The aim is a crystal with a density of states near the Fermi level of 2.019 states/eV per atom, within 0.040 states/eV per atom, chosen from 12 films that contain titanium. Candidates are calculated one by one with PBEsol in Quantum ESPRESSO.

From earlier calculations I already know the mean nearest-neighbour distance of each candidate:

| candidate | crystal structure | film | mean nearest-neighbour distance (Å) |
|---|---|---|---|
| Hf2TiC3(001) | Immm | 19.1 Å | 2.203 |
| TiO(010) | C2/m | 8.3 Å | 2.000 |
| Ti2Co2NiSi4(11-20) | P3m1 | 7.5 Å | 2.299 |
| TiB(001) | Pnma | 4.5 Å | 1.959 |
| TiNbSi4(010) | Amm2 | 5.3 Å | 2.484 |
| TiPtGe2(100) | Pmn2_1 | 5.5 Å | 2.540 |
| Ti5VN6(100) | C2/m | 12.6 Å | 2.036 |
| Ti3V2C5(001) | – | 11 Å, V at the surface | 2.029 |
| Ti3Sn(0001) | P6_3/mmc | 7.0 Å | 2.834 |
| TiTa2C3(100) | C2/m | 19.8 Å | 2.155 |
| Ti9Se2(010) | Pbam | 23.0 Å | 2.625 |
| TiSi(100) | Pnma | 16.1 Å | 2.451 |

Within films that contain titanium, earlier results point to a trend: the mean nearest-neighbour distance and the density of states near the Fermi level mostly increase together. I choose the next candidate with this in mind. For Ti2Co2NiSi4(11-20), the first candidate, I find 0.720 states/eV per atom. Too low, then. I move to Ti3Sn(0001), whose mean nearest-neighbour distance is larger at 2.834 Å, and get 1.997 states/eV per atom. That meets the target 2.019 states/eV per atom within the tolerance, so the search ends with this crystal.